## Selecting a crystal from crystals of space group C2 by its band gap

The band gap of 10 crystals of space group C2 is to be calculated with LDA in Quantum ESPRESSO, one candidate at a time, until one meets 1.98 eV within 0.20 eV. The mean nearest-neighbour distance of each candidate is known from earlier calculations and is listed in the following table.

<table>
<tr><th>candidate</th><th>mean nearest-neighbour distance (Å)</th></tr>
<tr><td>HfTiSi3Ge</td><td>2.58</td></tr>
<tr><td>Si11Sn</td><td>2.35</td></tr>
<tr><td>HfSi2Ge3N8</td><td>1.77</td></tr>
<tr><td>Sc2AlGaIn2N6</td><td>2.11</td></tr>
<tr><td>Si3GeO8</td><td>1.62</td></tr>
<tr><td>Si2GeO6</td><td>1.63</td></tr>
<tr><td>Cu2NCl</td><td>2.00</td></tr>
<tr><td>W2MoSiGe5</td><td>2.59</td></tr>
<tr><td>Si11Ge</td><td>2.34</td></tr>
<tr><td>W2MoSi5Ge</td><td>2.55</td></tr>
</table>

Since earlier results for crystals of space group C2 show a larger mean nearest-neighbour distance mostly accompanying a smaller band gap, the search among them relied on this tendency.

The first candidate is HfTiSi3Ge, whose band gap comes out as 0.00 eV.

To raise the result, we choose a crystal with a smaller mean nearest-neighbour distance, Sc2AlGaIn2N6 at 2.11 Å, which gives 2.18 eV.

That places it within the tolerance, and the search concludes after two runs.